Take 9 crystals that contain cadmium. We're looking for an elastic constant C33 of 135 GPa, to within 3 GPa. We compute one candidate at a time, with PET-OMat-S in UPET 0.3.1. We already know the volume per atom of each candidate from earlier calculations. Here they are.

\begin{tabular}{lr}
\hline
candidate & volume per atom (Å³) \\
\hline
CdHgTeS (P3m1) & 31.56 \\
CdHgS2 (R3m) & 26.55 \\
MgCd2HgS4 (I-42m) & 25.53 \\
CdSnTeS (P4/mmm) & 27.24 \\
GaCd4Ni5 (P4/m) & 14.69 \\
Cd5Hg2TeS6 (R3m) & 27.70 \\
MnCrCd2Pt2 (R3m) & 21.26 \\
Zn3CdO4 (P-4m2) & 13.43 \\
ZnCdO2 (P-4m2) & 14.55 \\
\hline
\end{tabular}

In crystals that contain cadmium, earlier results link the two the other way round. A larger volume per atom mostly means a lower elastic constant C33. We let that steer the choice.

The first run is CdSnTeS, and it gives 125 GPa.

Too low. So next we want a smaller volume per atom. That's MgCd2HgS4, at 25.53 Å³. It gives 67 GPa.

With MgCd2HgS4 we drifted away from the target. So there's more to it than the volume per atom. Let's continue. Because the value is below the target, we look for a smaller volume per atom and take ZnCdO2 (14.55 Å³). Its result is 134 GPa.

This crystal fits. The search ends here.